# Biaxial strain in the (0001) plane and the minimum direct gap of La2SnPbO6 (R-3)

PBEsol calculations in Quantum ESPRESSO locate the biaxial strain in the (0001) plane that gives La2SnPbO6 (R-3) a minimum direct gap of 2.69 eV, within 0.01 eV. We can run calculations only at -1, 0, +1 and +2 %.

The first run, at 0 %, gives 2.86 eV. That is too high, and one run does not show which way to go, so the second run uses +2 %. It gives 2.68 eV. The result lies within the tolerance, which ends the search after two runs. Interpolation places exactly 2.69 eV at about +1.89 %.